Screening crystals that contain tin for a target minimum direct gap

The task is to find, among 10 crystals that contain tin, a crystal whose minimum direct gap is 3.95 eV within 0.10 eV. We use PBEsol0 in PySCF 2.15.1 and calculate one candidate after the other. For the geometry, we used structures that had already been relaxed with PBEsol. Before starting, here is the mean atomic mass of every candidate:

| candidate | structure | mean atomic mass (u) |
|---|---|---|
| SnC | P6_3mc | 65.4 |
| TiPtSn | half-Heusler | 120.6 |
| SnSiO4 | F-43m | 35.1 |
| Si3Sn | R3m | 50.7 |
| SnO2 | I4_1/amd | 50.2 |
| Sn2PbTe2Se | P3m1 | 129.8 |
| SiSnC2 | P3m1 | 42.7 |
| BaSn2PbS4 | C2/m | 88.8 |
| Si3Ge2Sn | P3m1 | 58.0 |
| CsSnI3 | cubic perovskite | 126.5 |

Earlier results tell us something useful here: among crystals that contain tin, the minimum direct gap is mostly smaller when the mean atomic mass is higher. The choice of candidates follows this trend.

The first candidate is Sn2PbTe2Se, and its minimum direct gap comes out as 0.78 eV.

Too low. Next is Si3Ge2Sn, whose mean atomic mass is lower, at 58.0 u. Its result is 1.25 eV.

The result is below the target. We therefore pick a crystal with a lower mean atomic mass, SiSnC2 (42.7 u), and get 4.77 eV.

Drawing a straight line through the last two points, we expect the target at a mean atomic mass of about 46.3 u. We pick SnO2, whose mean atomic mass of 50.2 u is nearest, and get 4.02 eV.

This lies within the tolerance of the target, so we have found our crystal.